It was to be found at which biaxial strain in the (100) plane the minimum direct gap of ScAlO3 (Cm) comes to 4.24 eV, within 0.01 eV. For this, calculations were run with PBEsol in CP2K. Runs can only be carried out at the following settings: -1.5, -0.75, 0, +0.75 and +1.5 %.

First, a run at 0 % was made, giving 4.17 eV.
Too low a value was obtained, and one run does not show which way to go. A second run at +1.5 % gave 4.24 eV.
This lies within the tolerance, and the search was stopped after two runs.